## Finding the pressure that gives Rb2S (antifluorite) the wanted lattice parameter a

The question is at which pressure the lattice parameter a of Rb2S (antifluorite) reaches 7.616 Å, within 0.030 Å. I answer it with PBE calculations in VASP. For this check, calculations are possible at 0, 1.5, 3 and 6 GPa only, and I cannot add intermediate settings.

My first setting was 3 GPa, which gives 7.478 Å.
It is known that pressure usually shortens the lattice parameters. The value I have is too low, so I stepped to 0 GPa on the appropriate side and obtained 7.835 Å.
The straight line through the last two results meets the target at about 1.8 GPa. At 1.5 GPa, the closest setting, the result is 7.629 Å.
This value is acceptable, and I stopped the search.